We look for a density of states near the Fermi level of 0.928 states/eV per atom, to within 0.030 states/eV per atom, among 16 films with (101) faces, calculating the candidates one by one with r2SCAN in the unnamed plane-wave code.

Before starting, we gather the mean nearest-neighbour distances of the candidates from earlier calculations, as shown in the table below.

\begin{tabular}{lrrr}
\hline
candidate & crystal structure & film & mean nearest-neighbour distance (Å) \\
\hline
Th4CuAu(101) & – & 9 Å, Au at the surface & 2.97 \\
V8Pt(101) & I4/mmm & 11.4 Å & 2.47 \\
Ba2YCu3O6(101) & P4/mmm & 3.7 Å & 2.00 \\
Al3CuRu2(101) & P4/mmm & 11.4 Å & 2.50 \\
VMo4Si2Ge(101) & I4/mcm & 8.6 Å & 2.52 \\
V8Au(101) & I4/mmm & 11.6 Å & 2.46 \\
Zr2Al(101) & I4/mcm & 4.2 Å & 2.85 \\
Nb8Ru(101) & I4/mmm & 12.3 Å & 2.68 \\
V5S4(101) & I4/m & 5.9 Å & 2.29 \\
CoIrSi4(101) & P4/mmm & 6.4 Å & 2.29 \\
ScCo2Sn3(101) & – & 8 Å, Sc at the surface & 2.56 \\
Th4AlGa(101) & – & 9 Å, Ga at the surface & 3.04 \\
Ti4AlRu5(101) & P4/mmm & 8.9 Å & 2.49 \\
Th2Al(101) & – & 9 Å, Al at the surface & 3.05 \\
NbRh(101) & P4/mmm & 9.1 Å & 2.68 \\
Th4AgAu(101) & – & 9 Å, Au at the surface & 3.06 \\
\hline
\end{tabular}

For films with (101) faces, earlier results suggest that the density of states near the Fermi level is mostly higher where the mean nearest-neighbour distance is larger. We let this guide the search.

Our first choice is CoIrSi4(101). Its density of states near the Fermi level is 0.429 states/eV per atom. The value is too low. Zr2Al(101) has a larger mean nearest-neighbour distance, namely 2.85 Å, so it comes next, giving 1.247 states/eV per atom. Too high, so we move to a smaller mean nearest-neighbour distance and try VMo4Si2Ge(101) (2.52 Å). Its result is 0.695 states/eV per atom. To bring the result up, we choose Nb8Ru(101), whose mean nearest-neighbour distance is larger at 2.68 Å. The calculation gives 0.915 states/eV per atom. So this is the crystal in question, and no further candidates need to be checked.